Adjusting the strain along [100] under uniaxial stress to set the Fermi velocity of Pt2Si (I4/mmm)

For Pt2Si (I4/mmm), we searched for the strain along [100] under uniaxial stress yielding a Fermi velocity of 9.905 ×10⁵ m/s within 0.050 ×10⁵ m/s, with each run calculated at the PBE level in FLEUR. Structural relaxation preceded these calculations and was done with PBEsol. Runs can be carried out only at 0, +1.2, +2.4 and +3.6 %, with no intermediate settings.

Starting at 0 %, we obtain 10.585 ×10⁵ m/s. With the first run placed at one end of the range of settings and its result too high, all remaining candidates lie on a single side. Among them, +1.2 % comes next, and it gives 10.262 ×10⁵ m/s. The linear estimate based on the last two runs is about +2.5 %, and the closest setting that can be used, +2.4 %, gives 9.887 ×10⁵ m/s. This value is within the tolerance, so the search ends after three runs.